Among 10 crystals with the wurtzite structure, we seek one with an elastic constant C13 of 31.0 GPa (within 0.7 GPa). Candidates are calculated singly, with PBE in Quantum ESPRESSO, until one meets this.

The table below lists the formation energy of each candidate, taken from earlier calculations.

```
candidate  formation energy (eV/atom)
AlP                           −0.6330
CdTe                          −0.4481
InP                           −0.2375
GaSb                          −0.1522
SiGe                           0.0404
InAs                          −0.2347
SiSn                           0.1652
BeTe                          −0.3595
CdS                           −0.6452
AlAs                          −0.4865
```

For crystals with the wurtzite structure, previous results indicate that the elastic constant C13 is mostly lower where the formation energy is higher. The search makes use of this when choosing the next crystal.

The first candidate is InAs, whose elastic constant C13 comes out as 25.5 GPa. As the result lies below the target, the next choice is CdTe, with a lower formation energy of −0.4481 eV/atom. It gives 22.5 GPa. This goes against the rule of thumb: CdTe lies further from the target than before. Formation energy is therefore not all that matters, and we carry on. Since the value falls short of the target, the next candidate should have a lower formation energy. This is CdS, at −0.6452 eV/atom, which yields 37.6 GPa. The last two results, taken on a straight line, point to a formation energy of about −0.5591 eV/atom. We therefore take AlAs, whose formation energy of −0.4865 eV/atom is nearest, and obtain 31.4 GPa. The result fits the target, so this is the crystal in question. In all, four runs were made.